### Finding a crystal with a chosen minimum direct gap among crystals that contain bismuth

Among 10 crystals that contain bismuth, we want the one that reaches a minimum direct gap of 3.12 eV, within 0.10 eV. We compute the minimum direct gap with HSE06@PBE in GPAW 26.7.0, one crystal after another. The geometry comes from another method: we relax each crystal structure with PBE before computing anything else. For each candidate, the mean atomic mass is already known. Here it is:

```
candidate     structure  mean atomic mass (u)
Al2BiSb           P-4m2                  96.2
TaBiO4           I4_1/a                  75.7
Ba2Cd2BiAsF2       P4mm                 102.7
Sr2Bi2O5         P2_1/c                  74.8
TaBiO4           Cmc2_1                  75.7
LiBiO3             R-3c                  52.8
BiPO5                Cc                  45.7
Rb3BiSbCl9         P3m1                  64.7
Ca2Mg4Bi3P           Cm                  83.5
Al3BiSb2          I-4m2                  88.9
```

For crystals that contain bismuth, earlier results tell us something useful: when the mean atomic mass is higher, the minimum direct gap is mostly smaller. So we let the mean atomic mass steer the search.

The first candidate is BiPO5, which gives 3.53 eV.

The result is above the target, so we go for a higher mean atomic mass. With Rb3BiSbCl9, at 64.7 u, we get 3.60 eV.

The rule of thumb fails for Rb3BiSbCl9, whose result moves away from the target. We note that mean atomic mass isn't all that counts and keep going. Since we're above the target, we try Sr2Bi2O5, with its higher mean atomic mass of 74.8 u. It gives 3.18 eV.

So this is the crystal we are looking for, and we stop after three runs.